## Films with (110) faces: selection by surface energy

Calculations with PET-OMat-S+D3(BJ) in UPET are made for one candidate after another, to find which of 11 films with (110) faces has a surface energy of 0.619 J/m² within 0.030 J/m².

Earlier calculations give the mean nearest-neighbour distance of each candidate, listed below.

| candidate | crystal structure | film | mean nearest-neighbour distance (Å) |
|---|---|---|---|
| AgGaS2(110) | I-42d | 6.1 Å | 2.2936 |
| NaI(110) | rock salt | 11.3 Å | 3.1298 |
| MgSnAs2(110) | I-42d | 8.7 Å | 2.5925 |
| LuPO4(110) | I4_1/amd | 9.6 Å | 1.6628 |
| ZnSnSb2(110) | I-42d | 9.0 Å | 2.6910 |
| YN(110) | rock salt | 20.8 Å | 2.3409 |
| Mg2CdO3(110) | I4/mmm | 4.4 Å | 2.1218 |
| ZnS(110) | zinc blende | 17.1 Å | 2.3055 |
| ZnGeP2(110) | I-42d | 3.9 Å | 2.2718 |
| Sc2Si2O7(110) | C2/m | 10.1 Å | 1.7159 |
| CuInS2(110) | I-42d | 7.8 Å | 2.2963 |

Previous calculations on films with (110) faces show a tendency for the surface energy to be lower when the mean nearest-neighbour distance is larger, and this informs the selection.

1. The calculation for ZnS(110), the first candidate, gives a surface energy of 0.690 J/m².
2. Since the result is too high, YN(110) is chosen next for its larger mean nearest-neighbour distance of 2.3409 Å. The result is 2.571 J/m².
3. The result for YN(110) moved away from the target, contrary to the rule of thumb. The mean nearest-neighbour distance therefore does not decide the matter alone. The search continues. As the value is above the target, NaI(110) is tried next, having a larger mean nearest-neighbour distance (3.1298 Å). It yields 0.335 J/m².
4. As the value is below the target, ZnSnSb2(110) is tried next, having a smaller mean nearest-neighbour distance (2.6910 Å). It yields 0.621 J/m².

With the target at 0.619 J/m², this result is close enough, and the search concludes with this crystal.